Selecting from crystals that contain aluminium by maximum zone-centre phonon frequency without LO shift

Using UPET with PET-MAD-S 1.6, we calculate the maximum zone-centre phonon frequency without LO shift of 9 crystals that contain aluminium, one at a time, until one reaches 709 cm⁻¹ within 20 cm⁻¹.

The table below lists the volume per atom for every candidate, taken from earlier calculations.

| candidate | volume per atom (Å³) |
|---|---|
| Al3InB2N6 (P3m1) | 9.759 |
| Al2InAsP2 (Cm) | 22.908 |
| YAl2InN4 (I-4m2) | 11.175 |
| AlGa2SbP2 (I-4m2) | 22.996 |
| Sc3Al2InN6 (P4mm) | 10.632 |
| Al3SbAs2 (P2/m) | 20.099 |
| AlIn2As2P (Cm) | 25.536 |
| Al4GaAs2P3 (Imm2) | 21.416 |
| CaAlGaSe4 (I-4) | 26.910 |

In earlier results for crystals that contain aluminium, candidates with a larger volume per atom were mostly those with a lower maximum zone-centre phonon frequency without LO shift. This informs which one we try next.

We start with YAl2InN4, which gives 661 cm⁻¹.

Since the value falls short, we try Al3InB2N6, whose volume per atom is smaller at 9.759 Å³. It gives 1188 cm⁻¹.

A linear estimate from the last two points suggests a volume per atom near 11.046 Å³. Of those left, Sc3Al2InN6, at 10.632 Å³, comes closest and yields 814 cm⁻¹.

After three runs, the search ends without a match. The results so far, together with the rule guiding the search, place the wanted volume per atom between 10.632 Å³ and 11.175 Å³, but none of the untried candidates falls in that range. The closest result was that of YAl2InN4, at 661 cm⁻¹.